The question for ZrTa6C7 (R-3m) is at which pressure its lattice parameter c reaches 53.46 Å, within 0.04 Å. We answer it with PBEsol calculations in the unnamed code. The calculations can only be run at the following settings: 0, 4, 8 and 16 GPa.

We start at 4 GPa and obtain 54.00 Å.

As pressure usually shortens the lattice parameters, and the present value is too high, the search moves towards 16 GPa. With this setting we obtain 53.43 Å. The result therefore meets the target of 53.46 Å within the tolerance, and we end the search.